**Reaching a set volume per atom in WSnO5 (I4mm) by varying the pressure**

I looked for the pressure at which the volume per atom of WSnO5 (I4mm) hits 18.08 Å³ (tolerance 0.05 Å³), using PET-OMAD-S in UPET. Runs are only available at 0, 1.5, 3 and 6 GPa.

First run at 0 GPa, result 18.58 Å³. Since pressure lowers the volume per atom and the value so far is too high, 1.5 GPa is the next setting to try. It gives 18.32 Å³.

The last two runs, joined by a straight line, put the target near 2.9 GPa. The closest available, 3 GPa, gives 18.07 Å³. That is close enough, so the search stops after three runs.